There are 13 crystals of space group Fm-3m to choose from, and the aim is a minimum direct gap of 4.9 eV, within 0.1 eV. Each candidate's minimum direct gap is computed separately at the HSE06 level in Quantum ESPRESSO. The calculations start from structures that had been relaxed with PBEsol. The table below gives the mean atomic mass of each candidate, which is known in advance.

\begin{tabular}{lr}
\hline
candidate & mean atomic mass (u) \\
\hline
Cs2HfCl6 & 73 \\
Cs2PtF6 & 64 \\
Cs2LiLaCl6 & 62 \\
Ba2ZnWO6 & 62 \\
Ba2ScNbO6 & 51 \\
Rb2HfCl6 & 62 \\
Ba2CaWO6 & 59 \\
Ca2RuH6 & 21 \\
Cs2NiF6 & 49 \\
Ba2CdWO6 & 67 \\
Cs2PdF6 & 54 \\
Sr2RuH6 & 31 \\
Mg2RuH6 & 17 \\
\hline
\end{tabular}

For crystals of space group Fm-3m, previous results indicate that the minimum direct gap tends to be larger when the mean atomic mass is higher. This tendency informs which candidate is tried.

The first candidate is Ca2RuH6, whose minimum direct gap comes out at 3.9 eV.

This is too low, so a crystal with a higher mean atomic mass is taken next: Cs2NiF6, whose mean atomic mass is 49 u. It gives 4.2 eV.

To raise the result, a candidate with a higher mean atomic mass is needed, and Cs2PtF6 (64 u) is calculated next, giving 4.9 eV.

This crystal therefore meets the requirement, and the search is complete.